Which of 12 crystals that contain tellurium has a Young's modulus of 25.0 GPa, within 2.0 GPa? The Young's modulus is calculated with PBEsol in VASP, one candidate at a time. For each candidate, the volume per atom is known from earlier calculations:

| candidate | structure | volume per atom (Å³) |
|---|---|---|
| LiSbTe2 | R-3m | 27.4 |
| RbK3Na4Te4 | P-43m | 39.1 |
| Be2Cd4Te5Se | Pmm2 | 28.9 |
| BaSnTe2 | R-3m | 36.8 |
| ScAuTeS | Pmm2 | 22.2 |
| CdTe | P3_121 | 30.4 |
| Li2InPTe | P4/mmm | 21.2 |
| K2HgSnTe4 | I-42m | 33.1 |
| Mg2ZnTe3 | I-4m2 | 31.5 |
| K3NaTeSeO6 | P3 | 17.7 |
| ZrSiTe | P4/nmm | 20.8 |
| Li2Cu2TeSe | P4mm | 16.9 |

In earlier results for crystals that contain tellurium, those whose volume per atom is larger mostly have a lower Young's modulus. The selection follows this rule, restricted to crystals that contain tellurium.

LiSbTe2 comes first and gives 54.3 GPa. Too high: the search moves to a larger volume per atom, choosing K2HgSnTe4 (33.1 Å³). The result is 24.6 GPa. This crystal is the one sought, and the search ends after two runs.